Target: a uniaxial stress of 5.64 GPa for WMo2Si6 (C222), within 0.60 GPa. Variable: strain along [010] under uniaxial stress. Method: PBEsol in GPAW. The available settings are limited to -1.6, -0.8, +0.8 and +1.6 %.

The search begins at -1.6 %, with a result of -6.92 GPa.

The value is too low. Since more stretching needs more tensile stress, the next setting is +0.8 %, which gives 3.01 GPa.

The last two runs, joined by a straight line, put the target near +1.44 %. The run at +1.6 %, the closest setting available, gives 5.83 GPa.

This meets the target of 5.64 GPa within tolerance, so no further runs are needed.